# Finding the biaxial strain in its plane that gives MgZnSn6O8 (single layer) a target band gap

For MgZnSn6O8 (single layer), find the biaxial strain in its plane that gives a band gap of 2.57 eV, to within 0.02 eV. You compute each setting with PBEsol in Quantum ESPRESSO 7.5. Only the settings 0, +1, +2 and +4 % are available for runs.

Run one uses 0 % and returns 2.64 eV. The first value is too high, and the setting behind it already lies at the edge of the range. The remaining candidates all lie on one side, and +1 % comes next. It yields 2.57 eV. With this result the search is complete.